# Target density for Ga3InSb2As2 (P3m1): search over biaxial strain in the (0001) plane

For Ga3InSb2As2 (P3m1), the biaxial strain in the (0001) plane is varied until the density comes to 5.396 g/cm³ within 0.010 g/cm³. Runs use UPET 0.3.1 with PET-MAD-S 1.6. Calculations can be run at 0, +0.8, +1.6 and +2.4 % and at no other settings.

Starting at +2.4 %, the result is 5.257 g/cm³. With the value too low, the search moves toward +0.8 % because stretching a crystal usually lowers its density. That run gives 5.390 g/cm³. That is close enough to 5.396 g/cm³, and no further runs are made.